Finding the biaxial strain in the (100) plane that gives Fe4Ge7Sn (Amm2) the wanted mean nearest-neighbour distance

The question for Fe4Ge7Sn (Amm2) is at which biaxial strain in the (100) plane its mean nearest-neighbour distance reaches 2.5183 Å, within 0.0010 Å. I am answering it with PBEsol calculations in GPAW. I have set up calculations at -2, -1, 0, +1 and +2 % only. Settings between these values are not possible.

My first calculation was at 0 %. The result is 2.5009 Å.

The value so far was too low. Since stretching a crystal usually moves its atoms apart, I moved to +2 %, on the side this points to, and obtained 2.5177 Å. Since this is within the tolerance, no further runs were needed.